Among 8 crystals that contain nitrogen, one with a maximum zone-centre phonon frequency without LO shift of 710.8 cm⁻¹, within 10.0 cm⁻¹, is sought. Candidates are calculated one at a time with HSE06 in the unnamed code.

The table below lists the mean nearest-neighbour distance of every candidate, taken from earlier calculations.

\begin{tabular}{lr}
\hline
candidate & mean nearest-neighbour distance (Å) \\
\hline
GaN (wurtzite) & 1.95 \\
Sc3InN (Pm-3m) & 2.41 \\
Er3InN (Pm-3m) & 2.57 \\
Ti4C3N (Pm-3m) & 2.14 \\
AlGa4InN6 (Cmmm) & 2.07 \\
Y3InN (Pm-3m) & 2.60 \\
InNi3N (Pm-3m) & 2.07 \\
GaN (rock salt) & 2.10 \\
\hline
\end{tabular}

In crystals that contain nitrogen, as earlier results show, the maximum zone-centre phonon frequency without LO shift mostly falls as the mean nearest-neighbour distance rises, being lower where the mean nearest-neighbour distance is larger, and the choice follows this.

The search starts with Y3InN, which gives 407.2 cm⁻¹. Since the result is too low, Ti4C3N is taken next, with its smaller mean nearest-neighbour distance of 2.14 Å. It gives 632.1 cm⁻¹. A straight line through the last two results puts the target at a mean nearest-neighbour distance of about 1.98 Å. Of the crystals left, GaN (wurtzite) comes nearest, at 1.95 Å, and gives 708.1 cm⁻¹. The result meets the target of 710.8 cm⁻¹ within the tolerance, so this is the crystal sought.